Which of the crystals of three elements has the required formation energy

Using WC in SIESTA 5.4.2, we calculate the formation energy of 11 crystals of three elements one by one until we find a value within 0.09 eV/atom of -0.46 eV/atom. For each candidate we already have the mean nearest-neighbour distance from previous calculations, as listed here:

| candidate | mean nearest-neighbour distance (Å) |
|---|---|
| Ca3VN3 (Cmcm) | 2.0717 |
| NbV3O10 (Amm2) | 1.7266 |
| NaAgCl2 (P4/mmm) | 2.7441 |
| HfNiSi2 (P4/mmm) | 2.6815 |
| LiAgF2 (Pmn2_1) | 1.9735 |
| Al3InP4 (P-43m) | 2.4070 |
| BaAgAs (P6_3/mmc) | 2.9240 |
| CuAu2Bi (Heusler) | 2.8991 |
| CoNiSi2 (Pmn2_1) | 2.2688 |
| Zr2V3Ni (R-3m) | 2.6634 |
| CuHg2Bi (Heusler) | 3.0233 |

In earlier results for crystals of three elements, candidates with a larger mean nearest-neighbour distance mostly showed a higher formation energy. That trend guides the selection here.

The calculation for NbV3O10, our first candidate, returns -2.42 eV/atom. The result falls short, so we pick HfNiSi2, with a larger mean nearest-neighbour distance of 2.6815 Å. Its result is -0.49 eV/atom. That meets the requirement, and this crystal is the one the search was after. The search took two runs.